The aim is to find which of 14 crystals of two elements has a volume per atom of 12.25 Å³, within 0.80 Å³, calculating one candidate at a time with r2SCAN+D3(BJ) in the unnamed plane-wave code. The mean atomic mass is already known for each candidate and is listed below.

\begin{tabular}{lrr}
\hline
candidate & structure & mean atomic mass (u) \\
\hline
Bi2O3 & P-3m1 & 93 \\
H5C7 & P2\_1 & 7 \\
W2N3 & P6\_3/mmc & 82 \\
BAs & zinc blende & 43 \\
V2Se & P4/nmm & 60 \\
ZrSe2 & R3m & 83 \\
TiSi & Pnma & 38 \\
SiTe2 & P2\_1/c & 94 \\
CuTe & Pmmn & 96 \\
SiS & Cmc2\_1 & 30 \\
ZnO & P4\_2/mnm & 41 \\
V2Ga & I4/mmm & 57 \\
CF4 & C2/c & 18 \\
Bi2Se & P-3m1 & 166 \\
\hline
\end{tabular}

Among crystals of two elements, a higher mean atomic mass has mostly gone with a larger volume per atom in earlier results, and the choice here follows this.

The search begins with CuTe, which gives 22.47 Å³.

Since the result is above the target, ZnO is chosen next for its lower mean atomic mass of 41 u. Its result is 12.22 Å³.

With this result the crystal that was looked for has been found.